Which of 14 crystals that contain hafnium has a minimum direct gap of 1.4 eV, within 0.2 eV? The minimum direct gap is calculated with r2SCAN in the unnamed code for one candidate at a time. Formation energy from earlier calculations, by candidate:

| candidate | formation energy (eV/atom) |
|---|---|
| Hf3Si3N8 (P-6) | −1.3217 |
| Zr3HfSe8 (I-42m) | −1.2779 |
| ZrHfGe2O8 (I-4m2) | −2.7952 |
| HfSiGe2O8 (Pm) | −2.4714 |
| Mg2HfSnO6 (R3) | −2.8722 |
| HfZnAu2S4 (I-42m) | −0.7098 |
| HfSnO4 (P-42_1m) | −2.7864 |
| Zr3HfO8 (Pmmm) | −3.6982 |
| Ce3HfO8 (P4/mmm) | −3.6754 |
| SrHf2PbO6 (I-42m) | −3.1987 |
| Hf2SiGeO8 (I-4m2) | −3.1232 |
| ZrHfTi2O8 (P2) | −3.5092 |
| ZrHfSi2O8 (C222) | −3.1021 |
| HfSiSe4 (I4_1/amd) | −0.8428 |

Among crystals that contain hafnium, a higher formation energy mostly goes with a smaller minimum direct gap, according to earlier results. The search uses this.

The search begins with Zr3HfO8, which gives 3.9 eV. Above target. Hf3Si3N8, whose formation energy is higher at −1.3217 eV/atom, gives 2.8 eV. A candidate with a higher formation energy should bring the value down. The next one is HfZnAu2S4, whose formation energy is −0.7098 eV/atom, and it gives 1.5 eV. This is the crystal that was sought. The search ends.